### Screening crystals that contain lead for a target band gap

This search looks for a band gap of 3.50 eV, within 0.10 eV, among 11 crystals that contain lead. Each candidate is calculated in turn, using PBE in VASP 6.6.1.

Earlier calculations provide the formation energy for all candidates, as listed here.

```
candidate,structure,formation energy (eV/atom)
SnPbCl4,Pmn2_1,-1.1041
Sn2Pb5Se2S5,R3m,-0.5102
GePb2O6,C222,-0.8199
Au2PbBiP,Amm2,0.1116
Si2PbN4,Cc,-0.1095
SrZrHfPbO6,R3m,-2.9337
AlAu2PbO4,P-3m1,-1.0574
Si5Sn2Pb,Cm,0.2400
SnPb4Se5,R-3m,-0.5422
BaNbCrPbO6,F-43m,-2.3117
ZrTi2Sn2Pb2,Fmmm,0.0198
```

The choice follows a trend seen in earlier results for crystals that contain lead. When the formation energy is higher, the band gap is mostly smaller.

1. Candidate 1 is Si2PbN4, with a result of 0.74 eV.
2. This falls short. The next candidate, BaNbCrPbO6, has a lower formation energy of -2.3117 eV/atom. Its result is 0.89 eV.
3. Below the target, so we move to a lower formation energy. SrZrHfPbO6 has -2.9337 eV/atom and gives 3.56 eV.

With 3.56 eV, SrZrHfPbO6 meets the target of 3.50 eV. The search used three runs.